Calculations with PBEsol in VASP serve to locate the biaxial strain in the (100) plane at which TaP (I4_1md) reaches a mean nearest-neighbour distance of 2.496 Å, within 0.003 Å. Runs are possible at -3, -1.5, 0, +1.5 and +3 % only, so the answer has to be one of these settings.

With the setting at 0 %, the first result is 2.512 Å.
It is known that stretching a crystal usually moves its atoms apart. With the current value too high, this points to -1.5 %, and the result there is 2.496 Å.
With this value inside the tolerance, the search stops after two runs.